## On the strain along [0001] under uniaxial stress required for a prescribed band gap of InAlN2 (P3m1)

Calculations with r2SCAN in VASP 6.6.1 are used to find the strain along [0001] under uniaxial stress at which the band gap of InAlN2 (P3m1) is 0.78 eV, within 0.02 eV. The calculations were performed on structures relaxed beforehand with PBEsol. Only the settings -1.5, 0, +1.5 and +3 % are accessible to the calculations.

At 0 %, the first calculation yields 1.04 eV. As the result is too high and its dependence on the setting is not yet known, a second run follows at +1.5 %, which yields 0.92 eV. A straight line through the last two runs reaches the target at about +3.2 %. The nearest available setting, +3 %, gives 0.79 eV. This value meets the target of 0.78 eV within the tolerance, and no further run is needed.